Out of 8 crystals of space group Cm, which one has an effective electron mass of 0.182 mₑ within 0.020 mₑ? Candidates are calculated one at a time with PBE+D3 in CP2K 2026.2 to answer this. Before these calculations, all structures had been relaxed with PBEsol. The candidates and their minimum direct gaps, as obtained in earlier calculations, are as follows:

| candidate | minimum direct gap (eV) |
|---|---|
| Mg2ZnHg2Te5 | 0.69 |
| Zn3CdO4 | 0.36 |
| Zn2Cd2TeSe3 | 0.38 |
| Al3GaIn2N6 | 1.72 |
| AlIn5P6 | 0.99 |
| AlGaB2N4 | 3.98 |
| AlGaSe3 | 0.92 |
| AlGaS3 | 1.31 |

In earlier results for crystals of space group Cm, those with a larger minimum direct gap have mostly had a larger effective electron mass as well, and this guides the choice here.

For the first candidate, Zn2Cd2TeSe3, the calculated effective electron mass is 0.069 mₑ. As the result lies below the target, the search continues with AlGaSe3, where the minimum direct gap is larger at 0.92 eV, and obtains 0.179 mₑ. This is the one we were after, which ends the search after two runs.